**Searching crystals of space group P4/mmm for a wanted Fermi velocity**

Which of 9 crystals of space group P4/mmm has a Fermi velocity of 8.458 ×10⁵ m/s, within 0.100 ×10⁵ m/s? We calculate the Fermi velocity with HISS in the unnamed plane-wave code, one candidate at a time. These calculations start from structures relaxed with r2SCAN. The table below gives the mean atomic mass of all candidates. These values are known beforehand.

| candidate | mean atomic mass (u) |
|---|---|
| MgTaPt2 | 148.9 |
| Ti2TaBi | 121.4 |
| NbIr | 142.6 |
| InNiCu2 | 75.2 |
| Sc2PtIr | 119.3 |
| ZnNiCu2 | 62.8 |
| NiCu2Pt | 95.2 |
| MgNbPt2 | 126.8 |
| AlNiCu2 | 53.2 |

Earlier results for crystals of space group P4/mmm show that a higher mean atomic mass mostly goes with a lower Fermi velocity. This guides the choice.

The search begins with Sc2PtIr, which gives 9.056 ×10⁵ m/s.

Since the result is too high, we choose a crystal with a higher mean atomic mass. This is MgNbPt2, at 126.8 u. Its result is 8.368 ×10⁵ m/s.

This crystal meets the target of 8.458 ×10⁵ m/s. The search ends after two runs.